This page records a search for the share of Ba replaced by Sr at which the density of BaO2 (I4/mmm) comes to 5.0 g/cm³, with a tolerance of 0.1 g/cm³. All runs use r2SCAN in the unnamed plane-wave code. Only the settings 0, 25, 50, 75 and 100 % are available for runs.

The search begins with a run at 0 %, giving 5.6 g/cm³.

The first setting tried sits at the edge of the range, and the result was too high. Only settings on one side are left to try. 50 % comes next and yields 5.2 g/cm³.

A straight line through the last two runs reaches the target at about 75 %. The nearest available setting is 75 %, which gives 5.0 g/cm³.

The result lies within the tolerance, which ends the search after three runs.

The runs mentioned on this page are tabulated below in the sequence they were done.

\begin{tabular}{lr}
\hline
share replaced (\%) & density (g/cm³) \\
\hline
0 & 5.6 \\
50 & 5.2 \\
75 & 5.0 \\
\hline
\end{tabular}